### Tuning the band gap of ScNbO4 (Cmmm) by strain along [100] under uniaxial stress

Aim: to find the strain along [100] under uniaxial stress at which the band gap of ScNbO4 (Cmmm) reaches 2.335 eV, within 0.007 eV. Method: r2SCAN calculations in VASP. Only the settings -1.6, -0.8, 0, +0.8 and +1.6 % are available for the calculations.

The first run is made at 0 % and gives 2.373 eV. Above target, direction unknown. Second run at -0.8 %: 2.409 eV. The last two runs, joined by a straight line, place the target at about +0.84 %. At +0.8 %, the nearest setting available, the result is 2.335 eV. At +0.8 %, with 2.335 eV, the target is met. The search took three runs.